# Finding a crystal with a given formation energy among crystals that contain copper

The target is a formation energy of -0.833 eV/atom with a tolerance of 0.060 eV/atom, among 12 crystals that contain copper. Calculations use MACE-MPA-0 in MACE, one candidate at a time.

The mean nearest-neighbour distance of every candidate is known from earlier calculations and listed below.

| candidate | mean nearest-neighbour distance (Å) |
|---|---|
| InCuTe2 (R3m) | 2.672 |
| InCuSe2 (Amm2) | 2.504 |
| InCuC2O6 (R-3) | 1.492 |
| Zn2Cu3O5 (R-3m) | 2.137 |
| Sr3Cu2PbO6 (C2) | 2.172 |
| CdCu2SnSe3S (Cm) | 2.419 |
| TiCuS2 (R-3m) | 2.238 |
| RbScCuN2 (P-4m2) | 2.304 |
| ZrHfCu (I4mm) | 2.842 |
| Na12In2CuAgO8 (Amm2) | 2.183 |
| Co3Ni4Cu3 (P4mm) | 2.485 |
| CoCu3 (Cmmm) | 2.504 |

The choice follows a trend from earlier results for crystals that contain copper: where the mean nearest-neighbour distance is larger, the formation energy is mostly higher as well.

RbScCuN2 is calculated first and gives -0.431 eV/atom. The last result is above the target, so Sr3Cu2PbO6 follows, whose mean nearest-neighbour distance of 2.172 Å is smaller. It yields -1.907 eV/atom. A linear estimate from the last two results places the target near a mean nearest-neighbour distance of 2.268 Å. The closest candidate left is TiCuS2, at 2.238 Å, which yields -0.888 eV/atom. This crystal is the match, and the search concludes.